We want to know at what biaxial strain in the (0001) plane the band gap of SnC (P6_3mc) comes to 0.777 eV, give or take 0.020 eV. To find out, we run mBJ in VASP 6.6.1. The geometries come from an earlier relaxation with PBE. The available settings are 0, +1.2, +2.4 and +3.6 %. Nothing in between can be computed.

The first setting is 0 %, which gives 1.235 eV. The first run used the setting at one end of the range, and its result was already too high. That leaves only the settings on one side, so the next run uses +2.4 %, which gives 0.951 eV. From the last two runs, a linear estimate puts the target at roughly +3.9 %. We run at +3.6 %, as close as we can get, and obtain 0.784 eV. That falls within the tolerance, so the search is finished.

All runs from this page are collected below, in the order in which they were done.

| strain (%) | band gap (eV) |
|---|---|
| 0 | 1.235 |
| 2.4 | 0.951 |
| 3.6 | 0.784 |